Which of 9 crystals that contain germanium has a minimum direct gap of 3.853 eV, within 0.100 eV? The minimum direct gap is calculated for one candidate at a time with HSE06@PBE in GPAW. Structural relaxation preceded the calculations and was done with PBE+D3(BJ). The mean atomic mass, already known, is listed for each candidate below.

```
candidate,structure,mean atomic mass (u)
GeC,wurtzite,42.3
SiGe2P3,Cm,44.4
GeO2,I4/m,34.9
GeSe2,Ibam,76.9
Zr2SiGeO8,Pmm2,34.3
Hg2GeO4,Fddd,76.8
Ga4GeSe8,C2/m,75.6
GeSnP2,R3m,63.3
SiGe5AsP5,Cm,51.8
```

Among crystals that contain germanium, a higher mean atomic mass has mostly gone with a smaller minimum direct gap in earlier results, and the search uses this as a guide.

1. The first candidate is GeO2, with a minimum direct gap of 4.420 eV.
2. Since the result is too high, the next candidate has a higher mean atomic mass. GeC, with 42.3 u, gives 3.906 eV.

That is close enough to 3.853 eV, so the search stops after two runs.